Searching among crystals that contain manganese for a prescribed maximum atomic spin moment

Among 12 crystals that contain manganese, a crystal with a maximum atomic spin moment of 3.25 μB within 0.06 μB is sought. The candidates are calculated one after another with PBEsol in VASP 6.6.1.

For each candidate, the volume per atom obtained in earlier calculations is given in the table below.

| candidate | structure | volume per atom (Å³) |
|---|---|---|
| Mn2GaNiN | P4/mmm | 10.5 |
| MnAlRu2 | Heusler | 12.8 |
| Mn3GaCo4 | Cmmm | 11.1 |
| VMnPbAs | P3m1 | 16.9 |
| Li2MnF6 | P-31c | 10.3 |
| Mn3CuN | P-4m2 | 10.6 |
| Mn3FeCo4P4 | Pm | 10.7 |
| MnNi3 | Cu3Au type | 10.8 |
| Mn2NF | R-3m | 10.1 |
| Mn5Co4Pd | P4/mmm | 11.8 |
| MnTlCuN2 | P-4m2 | 15.5 |
| Mn4Te3Se | P-6m2 | 20.1 |

Earlier results for crystals that contain manganese show that those with a larger volume per atom mostly have a larger maximum atomic spin moment. This trend was used to guide the choice of candidates. Calculation of Mn2GaNiN as the first candidate yields 1.61 μB. This result is too low, so a crystal with a larger volume per atom is taken next: VMnPbAs, with a volume per atom of 16.9 Å³. It gives 2.73 μB. From a straight line through the last two points, the target is expected near a volume per atom of 19.9 Å³. Among those remaining, Mn4Te3Se (20.1 Å³) is nearest, and its calculation gives 3.68 μB. No further crystal was identified. From the results obtained so far and the rule used to guide the search, the desired crystal is expected to have a volume per atom between 16.9 Å³ and 20.1 Å³, yet none of the remaining candidates falls in this interval. The closest value was found for Mn4Te3Se, at 3.68 μB.